Identifying a crystal with the required shear modulus from among crystals that contain boron

Which of 10 crystals that contain boron has a shear modulus of 46.04 GPa, within 4.00 GPa? Candidates are calculated one by one, using PET-OMat-S in UPET. Earlier calculations give the following values of volume per atom for the candidates.

| candidate | volume per atom (Å³) |
|---|---|
| AlB4P4N (R3m) | 11.7 |
| Ga3InBAs5 (R3m) | 22.9 |
| AlBAs2 (P3m1) | 18.7 |
| B5As2N3 (Imm2) | 8.7 |
| In2B2AsP3 (Pm) | 18.6 |
| MnMoB4 (Pmmm) | 8.3 |
| Fe2CoNiB4 (Pmm2) | 7.9 |
| AlInCo4B4 (Cmmm) | 9.7 |
| GaInBN3 (Imm2) | 10.7 |
| Sc2InBN4 (P2/m) | 13.3 |

The selection draws on earlier results for crystals that contain boron, in which a larger volume per atom has mostly been accompanied by a lower shear modulus.

Starting with MnMoB4, the shear modulus comes out at 133.09 GPa. The value exceeds the target. We therefore moved to In2B2AsP3, whose volume per atom is larger at 18.6 Å³, and obtained 26.90 GPa. This is below the target, so a crystal with a smaller volume per atom was chosen next: Sc2InBN4, whose volume per atom is 13.3 Å³. It gives 47.49 GPa. This crystal fits the target, and the search stops here.